We calculate the band gap of MoSeS (P-6m2) with LDA in CP2K at several values of the strain along [11-20] under uniaxial stress until it equals 0.429 eV within 0.010 eV. The crystal structures were relaxed beforehand with rev-vdW-DF2. The search is restricted to the settings 0, +1, +2 and +3 %.

Start at 0 %, which gives 0.648 eV. Since the first run, at an end setting, already gave a value that is too high, only one side is left. Next: +2 %, giving 0.508 eV. Drawing a straight line through the last two results gives roughly +3.1 %. The closest setting, +3 %, yields 0.426 eV. The result is close enough to 0.429 eV, so the search is complete after three runs.